Target: a band gap of 2.592 eV, within 0.200 eV, among 12 crystals that contain aluminium. Each candidate is calculated in turn with PBE+D3(BJ) in CP2K. The crystal structures were relaxed beforehand with PBEsol. The candidates, with their known mean atomic mass:

```
candidate    structure  mean atomic mass (u)
Al3GaO6             Cm                 24.67
Al4AsN3          P-43m                 28.11
Al2AsP              Cm                 39.96
Al6GaInN8           Pm                 28.66
AlGa2SbAs2      Pmn2_1                 73.01
AlGaO3             R3c                 28.94
Al4GaAs2P3          P1                 42.04
AlGa2N3             Cc                 34.74
AlInP2            P3m1                 50.94
Al2In3Sb4As        R3m                 96.04
Al6GaInAs8          P1                 59.11
Al3GaO6             R3                 24.67
```

Among crystals that contain aluminium, a higher mean atomic mass has mostly gone with a smaller band gap in earlier results. The search uses this as a guide.

AlGaO3 comes first and gives 3.890 eV. Too high, so we move to a higher mean atomic mass: AlInP2, with 50.94 u, gives 1.492 eV. A straight line through the last two results puts the target at a mean atomic mass of about 40.85 u. Of those left, Al2AsP comes nearest (39.96 u) and gives 1.464 eV. With Al2AsP, the result moved away from the target despite its mean atomic mass. The mean atomic mass is thus only a partial guide, and the search proceeds. Since the value falls short of the target, AlGa2N3 follows, with a lower mean atomic mass (34.74 u) and a result of 2.499 eV. This crystal satisfies the target within tolerance and is the one sought.